Target: an elastic constant C33 of 919 GPa ± 3 GPa for Os (hcp). Parameter varied: pressure. Method: PBEsol, VASP. Calculations can be carried out at the following settings only: 0, 1.5, 3 and 6 GPa.

The first run is made at 6 GPa and gives 947 GPa. The first run used an end setting of the range and its result was too high, so only settings on one side remain. The next is 1.5 GPa, which gives 909 GPa. Drawing a straight line through the two latest results puts the target near 2.7 GPa, so the next run is at 3 GPa. It gives 921 GPa. The value is within the tolerance, which ends the search after three runs.

The table below records every run in the sequence in which it was made.

| pressure (GPa) | C33 (GPa) |
|---|---|
| 6 | 947 |
| 1.5 | 909 |
| 3 | 921 |